Searching among crystals with the zinc-blende structure for a chosen Young's modulus

Calculations with WC, run in SIESTA, are used here to find which of 10 crystals with the zinc-blende structure has a Young's modulus of 40.0 GPa, within a tolerance of 4.0 GPa, testing one candidate at a time.

For each of the candidates, the mean nearest-neighbour distance is known from previous calculations:

| candidate | mean nearest-neighbour distance (Å) |
|---|---|
| GaAs | 2.47 |
| GeSn | 2.67 |
| GaP | 2.37 |
| CdSe | 2.63 |
| InBi | 2.92 |
| BAs | 2.08 |
| AlAs | 2.47 |
| AlP | 2.38 |
| HfC | 2.17 |
| ZnTe | 2.65 |

In earlier results for crystals with the zinc-blende structure, the mean nearest-neighbour distance and the Young's modulus have mostly moved in opposite directions, so that a larger mean nearest-neighbour distance meant a lower Young's modulus. The search follows this trend. The first candidate is ZnTe, whose Young's modulus comes out at 59.5 GPa. The result is above the target. Turning to a crystal with a larger mean nearest-neighbour distance, we pick GeSn (2.67 Å) and get 76.2 GPa. The result for GeSn moved away from the target, against the rule of thumb, so the mean nearest-neighbour distance is not all that counts. The search goes on. To bring the value down toward the target, we take InBi, with a larger mean nearest-neighbour distance of 2.92 Å. Its result is 37.2 GPa. The value now falls within the accepted range around the target, so this is the crystal the search was after.